Using PBE+D3(BJ) in the unnamed plane-wave code, we look for a crystal with a density of 6.55 g/cm³, within 0.10 g/cm³, among 12 crystals that contain tungsten. The candidates are calculated one by one. For every candidate, the mean atomic mass is known in advance. Here are the values:

| candidate | structure | mean atomic mass (u) |
|---|---|---|
| Re2W2Se5S3 | P3m1 | 103 |
| VWSeS3 | P3m1 | 68 |
| W2MoSnS8 | Pmm2 | 70 |
| WMoSe2S2 | Cm | 84 |
| VWMo2S8 | Imm2 | 57 |
| WMoTeS3 | P3m1 | 84 |
| TaNbWS6 | Cm | 72 |
| WMo3Te6Se2 | Pm | 116 |
| Ta2W2Se7S | P3m1 | 110 |
| W3MoS8 | Imm2 | 75 |
| HfW2Se2S4 | Cm | 92 |
| WMo3S8 | P-6m2 | 61 |

Earlier results for crystals that contain tungsten show that those with a higher mean atomic mass mostly have a higher density. We use this to guide the choice. Our first run is for VWMo2S8, which gives 5.54 g/cm³. The value is too low, so we choose TaNbWS6, which has a higher mean atomic mass of 72 u. The calculation gives 6.61 g/cm³. The result is within the tolerance, and this crystal is the one the search was after.